I searched 11 crystals that contain selenium for a minimum direct gap of 0.29 eV, with a tolerance of 0.05 eV, calculating one candidate at a time with PBE in GPAW. Before these calculations, the geometries had already been relaxed with r2SCAN.

Here are the candidates with their known mean atomic mass:

```
candidate     structure  mean atomic mass (u)
Zn4CdSe4S          Imm2                    72
SnPb2Te2Se         Imm2                   145
CdSe        zinc blende                    96
ZnSe        zinc blende                    72
TlBiSe2            R-3m                   143
Ba2YInSe5        Cmc2_1                    97
GeSnSeS             R3m                    76
SnSeS              Imma                    77
Mg2SeS               Cm                    40
Zn4Se3S           P-43m                    66
Ta3VSe10           Amm2                    99
```

I chose the next candidate using a trend from earlier results: for crystals that contain selenium, a higher mean atomic mass mostly means a smaller minimum direct gap. I began with SnPb2Te2Se. Its minimum direct gap comes out at 0.21 eV. The value is too low, so TlBiSe2 is tried next for its lower mean atomic mass of 143 u. It gives 0.18 eV. That result for TlBiSe2 goes against the trend, so the mean atomic mass alone doesn't decide it. I continued from this point. To bring the value up, Ta3VSe10 is chosen for its lower mean atomic mass (99 u). Result: 0.32 eV. So this crystal is the answer, after three runs.